Here the task is to find which pressure gives NaInTe2 (I4/mcm) a lattice parameter c of 7.1945 Å, within 0.0060 Å, and MACE-MPA-0 calculations in MACE do the work. Now, runs can be done at 0, 0.5, 1 and 2 GPa, but not at any other setting.

The first run is at 1 GPa, and it comes out at 7.2543 Å. The value so far is too high, and since pressure usually shortens the lattice parameters, the next setting to try is 2 GPa, which gives 7.1941 Å. That result is within the tolerance, and the search ends. Between the runs, an interpolation puts the exact value of 7.1945 Å at about 1.993 GPa.